To find the share of Cl replaced by I giving CsSrCl3 (P1) a band gap of 4.969 eV (tolerance 0.070 eV), a series of PBE calculations was run in VASP 6.6.1. Runs are limited to 0, 33.3, 66.7 and 100 %.

A first calculation at 33.3 % yields 4.394 eV. As the value is too low and one run gives no direction, a second calculation is performed at 100 %, with the result 3.648 eV.

The last step went in the wrong direction, so the next run is at 0 %, on the other side. It gives 4.976 eV. The deviation from the target is within the tolerance, which ends the search.